Adjustment of strain along [111] under uniaxial stress to obtain a prescribed uniaxial stress for ScAl2 (cubic Laves)

The target is a uniaxial stress of 1.05 GPa for ScAl2 (cubic Laves), with an accepted deviation of 0.20 GPa. The required strain along [111] under uniaxial stress is found from a series of PET-OMAD-S calculations in UPET 0.3.1. Runs are restricted to the settings -1.5, -0.75, +0.75 and +1.5 %.

The search is started at -0.75 %, where -1.08 GPa is found. The next setting is +0.75 %, since the value so far is too low and more stretching needs more tensile stress. The run with +0.75 % returns 0.97 GPa. The target is thereby met within the tolerance, so no further runs are made.